The question is which share of Cl replaced by Br gives LiCl (rock salt) a Debye temperature of 289.39 K, to within 5.00 K. I answered it with PBEsol calculations in VASP 6.6.1. Runs are only available at 0, 25, 50, 75 and 100 %.

Starting at 75 %: 303.18 K.

That is too high, and one run doesn't tell which way to go, so I tried 25 %: 375.27 K.

The step went the wrong way. At 100 %, on the other side, I get 279.36 K.

There is no setting that hits 289.39 K. It falls between the results of the adjacent settings 75 % and 100 %, both outside the tolerance. Closest: 100 %, with 279.36 K. By linear interpolation the target corresponds to about 89 %.